Adjustment of the transverse speed of sound of WSi2 (I4/mmm) by share of Si replaced by Ge

The question addressed here is what share of Si replaced by Ge gives WSi2 (I4/mmm) a transverse speed of sound of 4.5 km/s, within 0.1 km/s. It is answered by a sequence of PBEsol calculations in the unnamed plane-wave code. Calculations are available only at the following settings: 0, 25, 50, 75 and 100 %.

At 75 %, the initial calculation yields 3.7 km/s. Being too low, this value calls for a second run, since the direction cannot be inferred from one point. At 100 % the result is 3.5 km/s. The last step moved the value away from the target, so the next run is made on the other side, at 50 %. It gives 4.0 km/s. The direction of the last step was correct, but its size was too small. Continuing in the same direction, the run at 0 % gives 4.5 km/s. This value meets the target of 4.5 km/s within the tolerance, which concludes the search.

A complete list of the runs, arranged in the order in which they were made, is given in the table below.

```
share replaced (%)  transverse speed of sound (km/s)
75                                               3.7
100                                              3.5
50                                               4.0
0                                                4.5
```